## Finding a wanted effective electron mass among crystals that contain sulfur

This search asks which of 10 crystals that contain sulfur reaches an effective electron mass of 1.2 mₑ, within 0.1 mₑ. The effective electron mass is computed for a single candidate at each step, with mBJ in VASP 6.6.1. Structural relaxation was done in a separate step with r2SCAN+D3(BJ), ahead of these calculations.

For each candidate, the band gap is known from earlier calculations and appears below.

```
candidate    structure  band gap (eV)
ThS3            P2_1/m            2.7
Hg2SO4            P2/c            3.0
Al4Se3S           P3m1            2.0
Hg4TeSO8            P2            2.1
Hg2SeS          P2_1/m            1.9
Th2Se3S3            Pm            2.2
Al8Te2Se3S3         Cm            1.9
In8Te2Se3S3         Cm            1.3
HgS               Pnma            2.2
In2Se2S          P-3m1            1.0
```

Among crystals that contain sulfur, a larger band gap has mostly gone with a larger effective electron mass in earlier results, which helps us decide what to try. Our first calculation is for In2Se2S, and it gives an effective electron mass of 0.4 mₑ. Since the result is below the target, we pick a crystal with a larger band gap, namely ThS3 (2.7 eV). It gives 1.2 mₑ. That matches the target of 1.2 mₑ, so this is the crystal we were looking for, found after two runs.